**Solution: choosing the strain along [100] under uniaxial stress that gives Ti2N (rutile) its wanted uniaxial stress**

Sought is the strain along [100] under uniaxial stress that brings the uniaxial stress of Ti2N (rutile) to 3.496 GPa, to within 0.600 GPa, as calculated with LDA in SIESTA 5.4.2. At settings other than -3, -1.5, +1.5 and +3 %, no runs are possible.

Run one is made at -3 % and gives -6.480 GPa. Known from physics: more stretching needs more tensile stress. With the current value too low, the search moves to +1.5 % and obtains 3.151 GPa. This meets the target: +1.5 % gives 3.151 GPa, after two runs.